Target: a minimum direct gap of 0.898 eV ± 0.100 eV, among 12 crystals of three elements. Each minimum direct gap is calculated individually with PW91 in GPAW 26.7.0. All calculations start from structures relaxed with PBE. The table below lists the known mean atomic mass for every candidate.

\begin{tabular}{lr}
\hline
candidate & mean atomic mass (u) \\
\hline
SrIBr (P4/nmm) & 98 \\
ZnGeN2 (Pna2\_1) & 42 \\
WSBr (F-43m) & 99 \\
CaY2S4 (spinel) & 49 \\
Na2LiS3 (Amm2) & 25 \\
MgSiN2 (Pna2\_1) & 20 \\
HgPbS2 (P3m1) & 118 \\
Al3Sb2As (P3m1) & 67 \\
SnPTe3 (P2\_1/c) & 106 \\
SnSiO4 (C2) & 35 \\
Al4AsP3 (Cm) & 34 \\
YNiBi (half-Heusler) & 119 \\
\hline
\end{tabular}

Among crystals of three elements, a higher mean atomic mass has mostly gone with a smaller minimum direct gap in earlier results. The search uses this to pick candidates.

For Na2LiS3, the first candidate, the calculated minimum direct gap is 1.610 eV. The result is above the target. We move to a higher mean atomic mass and try CaY2S4 (49 u), which gives 2.511 eV. The result for CaY2S4 moved away from the target, against the rule of thumb, so the mean atomic mass is not all that counts. Since the value is too high, we choose SrIBr, whose mean atomic mass is higher at 98 u. The result is 3.292 eV. SrIBr goes against the rule of thumb: its result is further from the target, so other factors besides the mean atomic mass matter. Since the value is too high, we choose YNiBi, whose mean atomic mass is higher at 119 u. The result is 0.471 eV. Joining the last two results by a straight line gives a mean atomic mass of about 116 u. HgPbS2, with 118 u, is nearest among those left and yields 0.807 eV. With this result, the sought crystal is found and the search is complete.